A value of the share of V replaced by Hf is sought for which VSiGe (F222) has a lattice parameter c of 8.723 Å, within 0.020 Å. The lattice parameter c is calculated with PBEsol using VASP. No settings other than 0, 25, 50, 75 and 100 % are available for runs.

The search is begun at 0 %, where 8.485 Å is found.

The first run was made at an extreme of the available settings, and the value obtained was too low. Only the settings on one side therefore remain, and 25 % is taken next. It gives 8.568 Å.

A linear estimate from the last two results places the target near 72 %. The closest setting available is 75 %, which yields 8.833 Å.

The last two runs, joined by a straight line, put the target at roughly 54 %. The run is made at 50 %, the nearest available setting, and gives 8.709 Å.

The tolerance is met, and no further runs are needed. In all, four runs were made.